Screening of crystals of space group P4mm for a wanted density of states near the Fermi level

A density of states near the Fermi level of 0.773 states/eV per atom, to within 0.020 states/eV per atom, is the aim of a search among 10 crystals of space group P4mm. Candidates are calculated one at a time with rSCAN in VASP. Structures relaxed previously with PBEsol were used for these calculations.

The table below gives the mean atomic mass, which is known beforehand for each candidate.

```
candidate   mean atomic mass (u)
Fe6CoNi2Pd                 61.78
Al3NiRhRu                  57.27
Co3Ni3Pt2                  92.88
Co3Pd3Pt2                 110.78
Al3NiIrRu                  72.15
Fe3Ni3Pt2                  91.72
InCuO2                     52.59
MnFeNiPt                   91.14
AlGaCoPd                   65.51
Fe6CoNi2Pt                 70.65
```

Earlier results for crystals of space group P4mm indicate that a higher mean atomic mass mostly comes with a higher density of states near the Fermi level, and the candidates are chosen with this in mind. The first candidate is InCuO2, for which a density of states near the Fermi level of 0.285 states/eV per atom is obtained. As the value is too low, MnFeNiPt is calculated next, its mean atomic mass being higher at 91.14 u. The result is 0.762 states/eV per atom. The crystal sought is thus found after two runs.